The task is to find the pressure at which ZrO2 (P2_1/c) has a band gap of 4.12 eV, within 0.03 eV. I use WC calculations in FLEUR MaX-R8.1 for it. The geometries are those relaxed with PBEsol, a separate step with another method. I can run the calculations at 0, 4, 8, 12 and 16 GPa and at no other settings.

At 0 GPa, the first run comes out at 3.58 eV. A value below the target came from the very first run, which used an extreme setting. Only the settings on the opposite side are left, and 8 GPa is tried next, giving 4.02 eV.

The last step goes the right way but not far enough, so I move on to 12 GPa. It gives 4.19 eV. Although 4.12 eV falls between the results for the neighbouring settings 8 GPa and 12 GPa, neither of them comes within the tolerance, so the search ends without a match. Of the two, 12 GPa comes closest with 4.19 eV, and interpolating linearly between them puts the target near 10.4 GPa.